The question is which of 12 crystals that contain zinc reaches a band gap of 2.78 eV, with a tolerance of 0.10 eV. Candidates are calculated individually with HSE06 in the unnamed code. Geometries come from a prior relaxation with PBE.

The candidates and their known mean atomic mass are as follows.

\begin{tabular}{lrr}
\hline
candidate & structure & mean atomic mass (u) \\
\hline
TiZnCu2S4 & I-4 & 46.1 \\
ZnCdTeSe & Pmm2 & 96.1 \\
ZnCdBi4 & F222 & 169.0 \\
ZnCu2PbS4 & I-4 & 66.0 \\
ZnTe & rock salt & 96.5 \\
ZnS & zinc blende & 48.7 \\
MgZnSiGeO6 & R3 & 28.6 \\
Zn3GeO4 & R3m & 41.6 \\
Zn6CdO7 & C2/m & 44.0 \\
Mg3Zn4CdO8 & Pm & 35.9 \\
ZnHgSe2 & R3m & 106.0 \\
ZnGeSb2 & R3m & 95.4 \\
\hline
\end{tabular}

The candidates are crystals that contain zinc. For such crystals that contain zinc, earlier results link a higher mean atomic mass with a smaller band gap in most cases. The choice relies on this link. The first calculation, for ZnCdBi4, yields a band gap of 0.00 eV. Since the value is below the target, a crystal with a lower mean atomic mass is chosen next. This is ZnTe (96.5 u), which gives 0.00 eV. Below target. Next is MgZnSiGeO6, chosen for its lower mean atomic mass (28.6 u), with the result 5.26 eV. Joining the two most recent results by a straight line indicates a mean atomic mass of about 60.6 u. Among those left, ZnCu2PbS4 (66.0 u) lies nearest and gives 0.00 eV. On a linear estimate, the target corresponds to a mean atomic mass of about 46.2 u. Among the candidates not yet tried, TiZnCu2S4 is closest with 46.1 u. Its result is 1.77 eV. Fitting a straight line to the last two points gives a target mean atomic mass near 34.7 u. Mg3Zn4CdO8, with 35.9 u, is the nearest candidate left and gives 2.82 eV. This crystal meets the target, which ends the search.